## Search for the pressure that gives LaRu3Si2 (P6/mmm) the wanted mean nearest-neighbour distance

Here the question is at what pressure the mean nearest-neighbour distance of LaRu3Si2 (P6/mmm) comes to 2.556 Å within 0.002 Å, and it is answered by CHGNet 0.3.0 calculations run in the chgnet package. Runs are restricted to 0, 4, 8 and 12 GPa.

The first run, at 0 GPa, gives 2.586 Å.

Given that pressure usually brings the atoms closer together, and that the value so far is too high, the next setting is 4 GPa. It gives 2.570 Å.

Next, 8 GPa is chosen as the available setting nearest to 7.5 GPa, where a straight line through the last two results meets the target. It gives 2.556 Å.

With this value inside the tolerance, the search is complete.